## Strain along [001] under uniaxial stress required for a target volume per atom in Sr3HfTi2O9 (P4/mmm)

The question addressed is at which strain along [001] under uniaxial stress the volume per atom of Sr3HfTi2O9 (P4/mmm) comes to 12.555 Å³, within 0.020 Å³. It is answered with r2SCAN calculations in VASP. The available settings are limited to -2.4, -1.2, 0, +1.2 and +2.4 %.

The initial calculation is performed at 0 % and yields 12.648 Å³. The value obtained so far is too high. Since stretching a crystal usually gives it more volume, −2.4 % was run next, and 12.474 Å³ was obtained. The last two runs, joined by a straight line, point to about −1.3 %. The nearest setting that can be used is −1.2 %, where 12.560 Å³ is found. With this, 12.555 Å³ is reached within the tolerance, and no further setting is tried.